# Searching films that contain fluorine for a chosen work function

Which of 11 films that contain fluorine has a work function of 4.150 eV, within 0.200 eV? We calculate the work function with PBE in GPAW 26.7.0, one candidate at a time.

Previous calculations supply the mean nearest-neighbour distance for all candidates, which the table shows.

```
candidate     crystal structure                              film  mean nearest-neighbour distance (Å)
Cs4NF(010)                 C2/m                             6.8 Å                                 2.70
Sn3F(111)                     –  12 Å, H-capped, F at the surface                                 2.40
GeSnF(10-10)                  –   8 Å, H-capped, F at the surface                                 2.10
Pb2PF(11-20)               R-3m                             6.2 Å                                 2.64
PdPtF8(100)                  C2                            10.1 Å                                 1.92
Ge3F(0001)                    –  10 Å, H-capped, F at the surface                                 2.12
PtF4(010)                  Fdd2                             9.6 Å                                 1.90
Ge4F(0001)                    –  13 Å, H-capped, F at the surface                                 2.20
VF2(001)                 rutile                             8.2 Å                                 2.05
Cs2AgF4(001)             I4/mmm                            22.2 Å                                 2.47
CuAgF4(001)              P2_1/c                             8.6 Å                                 1.91
```

Earlier results on films that contain fluorine point to a trend: where the mean nearest-neighbour distance is larger, the work function is mostly smaller. This trend guides the choice.

The first candidate is PdPtF8(100). It gives 8.524 eV. Too high. A larger mean nearest-neighbour distance should help, so we try Cs2AgF4(001) (2.47 Å) and get 4.170 eV. The result lies within the tolerance of the target, which makes this the crystal we seek.